Finding the pressure at which ScN (rock salt) reaches a target volume per atom

Target: a volume per atom of 10.696 Å³ for ScN (rock salt), within 0.040 Å³. Setting to vary: pressure. Each value is calculated with PBEsol in VASP. Runs are possible only at 0, 5, 10, 15 and 20 GPa.

At 0 GPa, the first run gives 11.184 Å³. The value so far is too high. Since pressure lowers the volume per atom, the next setting is 5 GPa. It gives 10.936 Å³. The linear estimate from the last two runs is about 9.8 GPa. We take 10 GPa, the closest available setting. The result is 10.713 Å³. So 10 GPa is the answer. It gives 10.713 Å³, which meets the target of 10.696 Å³.